Crystals of space group P-3m1: a search by minimum direct gap

The question is which of 9 crystals of space group P-3m1 has a minimum direct gap of 2.05 eV, to within 0.06 eV. To answer it, we calculate the minimum direct gap candidate by candidate, using AM05 in Quantum ESPRESSO 7.5.

Before we start, it helps to look at the volume per atom of each candidate. These values come from earlier calculations:

```
candidate,volume per atom (Å³)
Rb2PtC2,26.36
Sc2GaN3,10.58
Sc2InN3,11.63
Sc2AlN3,10.24
Y2SO2,16.10
BaCaLi2Sb2,27.28
BaAg2S2,23.02
Si5Ge,20.54
BaAg2Se2,25.50
```

We can use a trend seen in earlier results for crystals of space group P-3m1. Those with a larger volume per atom mostly have a smaller minimum direct gap, which tells us where to look.

The first candidate is BaCaLi2Sb2, which gives 0.67 eV.

The value is below the target. We move to a smaller volume per atom and pick Si5Ge, with 20.54 Å³, which gives 1.06 eV.

We are below the target, which points to a smaller volume per atom. The next candidate is Sc2InN3, with a volume per atom of 11.63 Å³, and it gives 2.06 eV.

That is the crystal we wanted. The search ends here.